Find which of 11 crystals of three elements has a maximum zone-centre phonon frequency without LO shift within 20 cm⁻¹ of 837 cm⁻¹. Each candidate is calculated in turn, using r2SCAN+rVV10 in VASP.

The following table lists the mean nearest-neighbour distance for each candidate, taken from earlier calculations.

\begin{tabular}{lrr}
\hline
candidate & structure & mean nearest-neighbour distance (Å) \\
\hline
GaInSb2 & P3m1 & 2.6998 \\
GaInSe2 & R3m & 2.5570 \\
NbSiC2 & R3m & 1.7700 \\
TiMoTe4 & P-6m2 & 2.7541 \\
MoSeS & P-6m2 & 2.4682 \\
Sb2TeSe2 & R-3m & 2.8801 \\
GaCuS2 & P4/mmm & 2.4661 \\
GaInS2 & R3m & 2.4301 \\
GaInTe2 & R3m & 2.6853 \\
Ce2TiO6 & P-3m1 & 2.1646 \\
HfBrN & R-3m & 2.3677 \\
\hline
\end{tabular}

In earlier results for crystals of three elements, the mean nearest-neighbour distance and maximum zone-centre phonon frequency without LO shift mostly move in opposite directions, a larger mean nearest-neighbour distance going with a lower maximum zone-centre phonon frequency without LO shift. This shapes the choice. Candidate 1 is GaInS2, with a maximum zone-centre phonon frequency without LO shift of 331 cm⁻¹. The value is too low. Moving to a smaller mean nearest-neighbour distance, Ce2TiO6 (2.1646 Å) gives 608 cm⁻¹. The result is too low, so a crystal with a smaller mean nearest-neighbour distance comes next: NbSiC2, with a mean nearest-neighbour distance of 1.7700 Å. It gives 846 cm⁻¹. That is close enough to the target, so this crystal is the answer.